Among 12 crystals that contain tungsten, the workflow seeks one with a formation energy within 0.090 eV/atom of -1.819 eV/atom, calculating the formation energy with LDA in VASP 6.6.1 for one candidate at a time.

From earlier calculations, the candidates have the following values of mean nearest-neighbour distance:

```
candidate,structure,mean nearest-neighbour distance (Å)
AlWN2,P3m1,1.88
Cs4WSeO6,P3,2.16
AgW,Cmme,2.69
K2WCl6,Fm-3m,2.56
TaWSi,Cmcm,2.62
Cs4WTeO6,P3,2.21
CrWMo2O12,Imm2,1.76
Ir2W,Cmcm,2.68
Cs4WSO6,P3,2.11
WO2,rutile,1.96
Ta3WN4,P-3m1,2.19
WMoTe2S2,P-6m2,2.55
```

Among crystals that contain tungsten, earlier results show that a larger mean nearest-neighbour distance mostly goes with a higher formation energy. This guides the choice of candidates.

Cs4WSO6 comes first and gives -2.011 eV/atom. Next, with a larger mean nearest-neighbour distance: Ta3WN4 (2.19 Å), giving -1.258 eV/atom. Linear estimate: mean nearest-neighbour distance of about 2.13 Å. Nearest remaining candidate: Cs4WSeO6 (2.16 Å), giving -1.870 eV/atom. This crystal is the one sought, and the search ends.